# Tuning the distance to the site's neighbours of CoSi2 (fluorite) by share of Si replaced by Cd

The share of Si replaced by Cd at which the distance to the site's neighbours of CoSi2 (fluorite) equals 2.291 Å within 0.010 Å is sought. Calculations are carried out with HSE06 in the unnamed code. No setting other than 0, 6.25, 12.5 and 25 % can be used in a run.

The search is started at 12.5 %, where 2.488 Å is found. As the value exceeds the target and the direction of change is not yet known, a further run at 25 % is carried out. It yields 2.521 Å.

The last step went in the wrong direction, so the next run is made on the other side, at 6.25 %. It gives 2.447 Å. The direction of the last step was correct, but its size was too small. A further step to 0 % gives 2.294 Å. The search therefore ends, the target of 2.291 Å having been reached within the tolerance after four runs.